We want to find the uniaxial strain along z at which Os (hcp) has a volume per atom of 14.14 Å³, to within 0.03 Å³. The calculations use PBE in the unnamed code. Only the settings -3, -2.5, -2, -1, -0.5, 0, +0.5, +1, +1.5, +2, +2.5 and +3 % can actually be computed here.

At 0 %, the first result is 14.28 Å³. The current value is too high. From physics, stretching a crystal usually gives it more volume, so the search moves on to −2 %. The result is 14.00 Å³.

From a linear estimate, the target should lie near −1.00 %. The closest setting available is −1 %, giving 14.14 Å³. That is within the tolerance, so the search ends here after three runs.